At what pressure does the mean nearest-neighbour distance of Cu2Se (Pn-3m) reach 2.212 Å, within 0.002 Å? Calculations with PBEsol in VASP are used to answer this. Calculations are available at the following settings only: 0, 1.5, 3 and 4.5 GPa.

The first calculation, at 0 GPa, yields 2.229 Å. It is known that pressure usually brings the atoms closer together. With the current value too high, the appropriate next setting is therefore 3 GPa, giving 2.196 Å. A linear estimate from the last two results places the target near 1.5 GPa. The closest setting that can be used is 1.5 GPa, which yields 2.212 Å. That result lies within the tolerance, and the search is complete.

For reference, the runs are set out below in the order in which they were made.

```json
[
  {"pressure (GPa)": 0, "mean nearest-neighbour distance (Å)": 2.229},
  {"pressure (GPa)": 3, "mean nearest-neighbour distance (Å)": 2.196},
  {"pressure (GPa)": 1.5, "mean nearest-neighbour distance (Å)": 2.212}
]
```